Memo: maximum zone-centre phonon frequency without LO shift requirement and candidate selection among crystals of three elements

Target: a maximum zone-centre phonon frequency without LO shift of 815 cm⁻¹, within 10 cm⁻¹, among 11 crystals of three elements. Each candidate is calculated in turn with PET-OMat-S in UPET.

For guidance, the table gives the already known mean atomic mass of every candidate.

| candidate | structure | mean atomic mass (u) |
|---|---|---|
| Zn2Ga2C3 | R3m | 44 |
| Ru4GePb | P-6 | 114 |
| AlGa2Sb3 | I-4m2 | 89 |
| HfWSi4 | Amm2 | 79 |
| TaCu3Se4 | P-43m | 86 |
| V2SiGe | Pmc2_1 | 51 |
| Co3NiRu | I4mm | 67 |
| HfNb3N4 | R-3m | 64 |
| Co3PdSi8 | Pmmm | 42 |
| Mg2ReB6 | P6/mmm | 33 |
| Mg5Se3S2 | I-4m2 | 42 |

Earlier results for crystals of three elements show that those with a higher mean atomic mass mostly have a lower maximum zone-centre phonon frequency without LO shift. This guides the choice of candidates.

The first candidate is AlGa2Sb3, and its maximum zone-centre phonon frequency without LO shift comes out as 321 cm⁻¹.

Since the result falls short, Mg2ReB6 is chosen for its lower mean atomic mass of 33 u. Result: 819 cm⁻¹.

Target of 815 cm⁻¹ met. This crystal is the one the search was after.